## Finding a wanted bulk modulus among crystals that contain hafnium

The aim is to find, among 8 crystals that contain hafnium, a crystal whose bulk modulus is 255 GPa within 6 GPa. We use PET-OMat-S in UPET and calculate one candidate at a time.

Here are the formation energies of the candidates, from calculations done before.

| candidate | formation energy (eV/atom) |
|---|---|
| Hf2WMoN4 (C2/m) | -0.850 |
| HfTiSi3Ge (Cm) | -0.505 |
| Hf2SiGe (Pmc2_1) | -0.705 |
| HfTiAg3 (P4mm) | -0.027 |
| Hf2TiC3 (I4/mmm) | -0.913 |
| Hf2TiMoN4 (I4/mmm) | -1.399 |
| BaSrHf2Pd4Bi4 (R3m) | -0.604 |
| HfTi3AlN3 (P-6m2) | -1.489 |

The choice is guided by a trend seen in earlier results for crystals that contain hafnium: a higher formation energy mostly means a lower bulk modulus.

The search begins with Hf2SiGe. Its calculated bulk modulus is 138 GPa. We need a higher value, so we choose Hf2TiMoN4 with its lower formation energy of -1.399 eV/atom. It gives 272 GPa. The result is above the target. Next is Hf2TiC3, with a higher formation energy of -0.913 eV/atom, which gives 232 GPa. We did not find the crystal we were looking for. The results and the guiding rule narrow the formation energy down to the range from -1.399 eV/atom to -0.913 eV/atom, yet no untried candidate on our list sits inside it. Of everything computed, Hf2TiMoN4's value of 272 GPa came closest.